# Selecting among crystals of two elements by density

Goal: a density of 6.929 g/cm³, within 0.300 g/cm³, among 13 crystals of two elements. Candidates are calculated singly with HSE06 in the unnamed plane-wave code.

The following table gives the known mean atomic mass for every candidate.

```
candidate	mean atomic mass (u)
Ga3In5 (Fmmm)	98
SnO2 (P4_2/nmc)	50
LaN (P6_3/mmc)	76
HfO2 (Pca2_1)	70
CrN (rock salt)	33
HfMo2 (cubic Laves)	123
SiGe (zinc blende)	50
PtAs (NiAs type)	135
ZrO2 (P4_2/nmc)	41
SiO2 (P3_221)	20
InAu (P4/nmm)	156
CuSn2 (fluorite)	100
InCu5 (P-62m)	72
```

Earlier results for crystals of two elements show that those with a higher mean atomic mass mostly have a higher density. This guides the choice of the next candidate. First comes LaN, whose density is 5.961 g/cm³. The result is too low. With a higher mean atomic mass of 98 u, Ga3In5 is next and gives 6.848 g/cm³. This crystal is the one sought, and the search ends.